## Elastic constant C44 among crystals that contain tellurium

Using PBE in VASP 6.6.1, we calculate the elastic constant C44 of 10 crystals that contain tellurium one by one until we find an elastic constant C44 of 8 GPa within 1 GPa. Previous calculations have already given the volume per atom of all candidates, summarised below.

| candidate | structure | volume per atom (Å³) |
|---|---|---|
| CdTe | wurtzite | 36.28 |
| Tl2Te5 | I4/m | 37.73 |
| Cd3Te2S | I-4m2 | 32.59 |
| K6ZnTe4 | P6_3mc | 40.24 |
| TiRuTe | half-Heusler | 19.23 |
| CaTe2 | Pa-3 | 36.63 |
| Ba2Te3 | I4_1md | 39.82 |
| YPbPTe | P4/mmm | 28.93 |
| SrMgTeSe | R3m | 28.85 |
| Be2Cd2Te3Se | R3m | 27.59 |

Previous results for crystals that contain tellurium indicate that the elastic constant C44 is mostly lower when the volume per atom is larger. That helps us choose among the candidates. Starting with TiRuTe, we find an elastic constant C44 of 53 GPa. The value exceeds the target. Next is Ba2Te3, with a larger volume per atom, namely 39.82 Å³. The calculation gives 5 GPa. Drawing a straight line through the last two results, we expect the target at a volume per atom of roughly 38.53 Å³. We take Tl2Te5 (37.73 Å³) and obtain 2 GPa. For Tl2Te5 the rule of thumb fails, since its result lies further from the target. Other factors besides the volume per atom matter, and the search continues. With the value too low, the next choice is CaTe2, which has a smaller volume per atom of 36.63 Å³ and gives 8 GPa. We have found the crystal we were looking for, after four runs.